Screening crystals of three elements for a target mean nearest-neighbour distance

To find a crystal among 10 crystals of three elements with a mean nearest-neighbour distance of 2.575 Å, within 0.040 Å, the candidates were calculated one by one with PBE, using GPAW. Each candidate's mean atomic mass was available in advance and is shown in the table below.

```
candidate  structure  mean atomic mass (u)
Ag3Hg3Sn2       Pmm2                 145.3
ScTaB4          Pmmm                  44.9
KB2C6           Amm2                  14.8
CoCuGe2       Pmn2_1                  66.9
Rb3PBr6        Fm-3m                  76.7
In2AsP         P2_13                  83.9
AlWN2           P3m1                  59.7
SiGe2Sn         Pmm2                  73.0
TiAl4W          Amm2                  56.6
Nb3V3As2         R32                  72.7
```

Previous results for crystals of three elements indicated that the mean atomic mass and the mean nearest-neighbour distance mostly rose together, with a higher mean atomic mass usually meaning a larger mean nearest-neighbour distance. This informed the selection.

First, AlWN2 was calculated, with a result of 1.910 Å. The result was too low. A candidate with a higher mean atomic mass was therefore chosen, In2AsP at 83.9 u, and it gave 2.593 Å. With this result the crystal being looked for had been found, after two runs.